Selecting among crystals with the cubic perovskite structure by lattice parameter a

Which of 12 crystals with the cubic perovskite structure has a lattice parameter a of 3.767 Å, within 0.090 Å? The lattice parameter a is determined for one candidate at a time with ABINIT using WC. For all candidates the mean atomic mass is available in advance, as the following table shows.

```
candidate  mean atomic mass (u)
KGeI3                        98
CsPbI3                      144
MgAgF3                       38
CsHgBr3                     115
BaTiO3                       47
KMgF3                        24
CsGeI3                      117
RbGeI3                      108
CaSiO3                       23
TiSnO3                       43
KTaO3                        54
CsPbBr3                     116
```

For crystals with the cubic perovskite structure, earlier results show that the mean atomic mass and the lattice parameter a mostly rise together, with a higher mean atomic mass usually coinciding with a larger lattice parameter a, and the search made use of this.

1. The search starts with KGeI3, for which the calculation gives 5.849 Å.
2. As the result exceeds the target, the search turns to a crystal with a lower mean atomic mass, namely CaSiO3 (23 u), and obtains 3.565 Å.
3. A straight line through the last two results puts the target at a mean atomic mass of about 30 u. Of the remaining candidates, KMgF3 comes nearest with 24 u, and it gives 3.998 Å.

Taken together, the results obtained so far and the rule that guided the search place the desired crystal at a mean atomic mass between 23 u and 24 u, yet none of the untried candidates falls within that window. The closest value came from CaSiO3, at 3.565 Å.